So, for W2SO5 (P4mm), we're looking for the biaxial strain in the (110) plane where the maximum zone-centre phonon frequency without LO shift comes out at 1078.83 cm⁻¹, within 0.50 cm⁻¹. Each run is a PBE0 calculation in the unnamed plane-wave code. Our options for the calculation are 0, +0.5, +1 and +1.5 %. Any answer has to be one of these.

Our first run is at 0 %, and it returns 1088.87 cm⁻¹. Look at where we started: an end of the range, and the value was already too high. Only one direction is left, so we go to +0.5 %, which gives 1084.96 cm⁻¹. From a linear estimate based on the last two runs, the target should be near +1.28 %, so the next run is at +1.5 %, the nearest available, giving 1078.53 cm⁻¹. Here the result is inside the tolerance, and the search is done after three runs.